For GaIn2As3 (I-4m2), we are looking for the biaxial strain in the (001) plane that gives a mean nearest-neighbour distance of 2.580 Å within 0.003 Å. Each run is a PBEsol calculation in VASP. Only -3, -1.5, 0, +1.5 and +3 % are open to us as settings for the runs.

First up is the run at +1.5 %, which gives 2.568 Å.

So far the result is too low. Since stretching a crystal usually moves its atoms apart, we moved to +3 % next, and that gave 2.581 Å.

That is within the tolerance, so the search ends here after two runs.

An interpolation between the runs puts the setting for exactly 2.580 Å at about +2.88 %.